**Density of MgGeTe3 (Pm) as a function of share of Mg replaced by Zn**

This search determines the share of Mg replaced by Zn that gives MgGeTe3 (Pm) a density of 5.914 g/cm³ within 0.040 g/cm³. Each run is a PET-OMAD-S calculation in UPET. Only the following settings can be computed: 0, 25, 50, 75 and 100 %.

The search begins at 25 %, which gives 5.661 g/cm³.

This is below the target, and one run does not show which direction raises it, so a second run is made at 0 %. It gives 5.520 g/cm³.

A straight line through the last two runs reaches the target at about 70 %. The nearest available setting is 75 %, which gives 6.053 g/cm³.

The linear estimate from the last two runs is about 55 %. The closest setting that can be run is 50 %, and it gives 5.905 g/cm³.

With this result the target of 5.914 g/cm³ is met within the tolerance, after four runs in total.